The target is a minimum direct gap of 3.1 eV, with a tolerance of 0.1 eV, among 10 crystals of space group Pm. Each candidate is calculated separately with mBJ in VASP. These runs start from structures that had already been relaxed with r2SCAN.

The table below gives the known mean atomic mass of each candidate.

| candidate | mean atomic mass (u) |
|---|---|
| AlInAsP | 62 |
| Si2Ge3SnN8 | 36 |
| In2AsP | 84 |
| MgZn2GaInO6 | 40 |
| Sc2Al3B3N8 | 20 |
| ZrSnPb2O6 | 72 |
| Sc4GaIn3N8 | 44 |
| WGeO5 | 48 |
| ScAl3In4N8 | 44 |
| Zn3CdTe2Se2 | 90 |

For crystals of space group Pm, earlier results link a higher mean atomic mass to a smaller minimum direct gap in most cases. This is used to pick the next candidate.

I started with WGeO5 and got a minimum direct gap of 1.9 eV. Too low. The next candidate is Sc2Al3B3N8, whose mean atomic mass is lower at 20 u, and it gives 3.1 eV. This is close enough to 3.1 eV, and the search ends here after two runs.